**Control of the thickness of a film with (100) faces to set the mean nearest-neighbour distance of Sc4InN5 (C2/m)**

We determine the thickness of a film with (100) faces at which the mean nearest-neighbour distance of Sc4InN5 (C2/m) reaches 2.1430 Å within 0.0070 Å, using PBEsol calculations in the unnamed code. Calculations are available only at the following settings: 4.6, 9.2, 13.8 and 18.4 Å.

The search starts at 4.6 Å, giving 1.9988 Å. An extreme setting was tried first. Its result was too low, which leaves only the settings on one side of it. Of these, 13.8 Å is run next and gives 2.1191 Å. Proceeding in the same direction to 18.4 Å gives 2.1416 Å. With this result inside the tolerance, the search concludes after three runs.